# Screening crystals that contain aluminium for a target formation energy

Using GPAW with RPBE+D3, the formation energy is calculated for one of 12 crystals that contain aluminium after another, until one comes within 0.07 eV/atom of -0.30 eV/atom. The table below lists the mean nearest-neighbour distance of each candidate, taken from earlier calculations.

| candidate | mean nearest-neighbour distance (Å) |
|---|---|
| AlInO3 (R32) | 1.9924 |
| Al2GaInO6 (R3) | 1.9309 |
| AlP (R-3m) | 2.3138 |
| Al2GaInSe6 (P1) | 2.4094 |
| AlP (zinc blende) | 2.3761 |
| AlGaSe3 (Cc) | 2.3921 |
| AlGaIn2O6 (R3) | 1.9986 |
| AlGaO3 (R3c) | 1.9071 |
| Li2LaAl (Heusler) | 3.0478 |
| AlInO3 (R3c) | 1.9544 |
| AlInSe3 (Cc) | 2.4253 |
| Al2PN (P3m1) | 2.0366 |

The choice here is guided by earlier results for crystals that contain aluminium, where a larger mean nearest-neighbour distance has mostly come with a higher formation energy.

1. Starting with AlInO3 (R3c), the calculation gives -2.15 eV/atom.
2. That is too low, so the next candidate has a larger mean nearest-neighbour distance: AlInSe3, with 2.4253 Å. It gives -0.73 eV/atom.
3. To bring the value up, a crystal with a larger mean nearest-neighbour distance is needed. Li2LaAl, with a mean nearest-neighbour distance of 3.0478 Å, gives -0.28 eV/atom.

That matches -0.30 eV/atom within the tolerance, so this crystal is the one sought, found after three runs.